# A search over strain along [100] under uniaxial stress for a chosen volume per atom of GeSn3O8 (C2/m)

To find the strain along [100] under uniaxial stress at which GeSn3O8 (C2/m) had a volume per atom of 11.67 Å³, within 0.01 Å³, a series of PBE calculations was run in VASP 6.6.1. Runs could be performed only at -4.5, -3, -1.5 and 0 %.

A first run was made at 0 % and gave 11.86 Å³.

At this stage the result was too high. It is known that stretching a crystal usually gives it more volume, so the search moved to −1.5 %. There the value was 11.80 Å³.

Drawing a straight line through the last two results placed the target near −4.8 %. The closest setting available was −4.5 %, and it gave 11.67 Å³.

The result lay within the tolerance of the target, so the search for 11.67 Å³ was complete after three runs.